**Controlling the density of Re3O4 (R-3m) with the pressure: a worked exercise**

Our target is a density of 14.45 g/cm³ for Re3O4 (R-3m), with a tolerance of 0.02 g/cm³. The quantity to vary is the pressure. Calculations are done with MACE-MPA-0 in MACE. The calculations are limited to the settings 0, 3, 6 and 9 GPa.

We begin at 0 GPa. The result is 14.15 g/cm³. The value so far is too low. We know that pressure raises the density. This tells us which side to search. The next setting is 6 GPa, and it gives 14.46 g/cm³. The tolerance is met. The search took two runs.